Screening crystals that contain caesium for a wanted mean nearest-neighbour distance

The question here is which of 11 crystals that contain caesium has a mean nearest-neighbour distance of 2.548 Å, within 0.040 Å. We calculate the mean nearest-neighbour distance for one candidate at a time with PET-MAD-S 1.6 in UPET.

The mean atomic mass is already known for every candidate, as listed below.

<table>
<tr><th>candidate</th><th>structure</th><th>mean atomic mass (u)</th></tr>
<tr><td>Cs2AgF4</td><td>I4/mmm</td><td>64.2</td></tr>
<tr><td>Cs2TeI3Cl3</td><td>Fmm2</td><td>97.8</td></tr>
<tr><td>CsW2C6</td><td>Fd-3m</td><td>63.6</td></tr>
<tr><td>Cs3Na2Br5</td><td>I4/mmm</td><td>84.4</td></tr>
<tr><td>Cs4LiAgBi2</td><td>C2/m</td><td>133.1</td></tr>
<tr><td>CsSbSe2</td><td>P2/c</td><td>103.2</td></tr>
<tr><td>CsSnPbI5</td><td>Fmmm</td><td>136.7</td></tr>
<tr><td>CsRbSCl6</td><td>P4/nmm</td><td>51.5</td></tr>
<tr><td>Cs2BaSnBr2Cl4</td><td>I4/mmm</td><td>82.3</td></tr>
<tr><td>CsBi</td><td>P2_1/c</td><td>170.9</td></tr>
<tr><td>CsRbInAuCl6</td><td>F-43m</td><td>74.3</td></tr>
</table>

For crystals that contain caesium, earlier results suggest that the mean atomic mass and the mean nearest-neighbour distance tend to rise together: a higher mean atomic mass mostly means a larger mean nearest-neighbour distance. That guides which candidate to try. Our first calculation is for CsW2C6. The result is 2.257 Å. That is too low, so we pick a crystal with a higher mean atomic mass next: Cs2TeI3Cl3, whose mean atomic mass is 97.8 u. It gives 3.000 Å. From the last two results, a straight line suggests a mean atomic mass of about 77.0 u. Among the remaining crystals, CsRbInAuCl6 with 74.3 u is closest. It gives 2.789 Å. That is too high. The next candidate, Cs2AgF4, has a lower mean atomic mass (64.2 u) and gives 2.434 Å. The search ends here. From the numbers so far and the rule guiding the search, the crystal we want needs a mean atomic mass somewhere between 64.2 u and 74.3 u. None of the candidates still untested falls in that range, so we are stopping. The best we saw was Cs2AgF4, with 2.434 Å.